### Searching crystals that contain antimony for a target minimum direct gap

One candidate at a time, calculations with G0W0@PBE in VASP 6.6.1 determine the minimum direct gap until one of 10 crystals that contain antimony gives 3.426 eV within 0.100 eV. The calculations use crystal structures relaxed beforehand with another method, r2SCAN. The candidates and their known mean atomic masses are as follows.

| candidate | mean atomic mass (u) |
|---|---|
| Sr2AlSbO6 (Fm-3m) | 42.0 |
| AlIn2Sb3 (Imm2) | 103.7 |
| B2SbAs (P-4m2) | 54.6 |
| AlInSbP (Pmm2) | 73.6 |
| SbF3 (Fm-3m) | 44.7 |
| BiSbO3 (R-3) | 75.7 |
| Na2BiSbO6 (R3) | 47.3 |
| Al2SbAs (R3m) | 62.7 |
| Al2Ga2SbAs3 (Pm) | 67.5 |
| Na3SbSeS3 (R3m) | 45.7 |

In earlier results for crystals that contain antimony, the minimum direct gap is mostly smaller when the mean atomic mass is higher. The candidates are chosen with this in mind. The first result, for Al2SbAs, is 1.275 eV. The value is too low, so Sr2AlSbO6, with a lower mean atomic mass of 42.0 u, comes next and gives 4.310 eV. A straight line through the last two results puts the target at a mean atomic mass of about 48.0 u. Among the remaining candidates, Na2BiSbO6 comes nearest (47.3 u) and gives 3.402 eV. With this match, the search concludes after three runs.